Pressure needed to reach a target density in Mg3BiAs2P (P-6m2)

Using r2SCAN in VASP, we determine at which pressure the density of Mg3BiAs2P (P-6m2) comes to 3.85 g/cm³, within 0.01 g/cm³. The data set covers the settings 0, 0.5, 1, 1.5 and 2 GPa and no others.

At 0 GPa, the starting point, the result is 3.73 g/cm³.

Because pressure raises the density, a result that is too low tells us which side to search on. The next run uses 0.5 GPa and gives 3.77 g/cm³.

From the last two runs, a linear estimate places the target at roughly 1.50 GPa. The next run is at 1.5 GPa, the closest available setting, and yields 3.85 g/cm³.

This meets the target within the tolerance, and the search stops after three runs.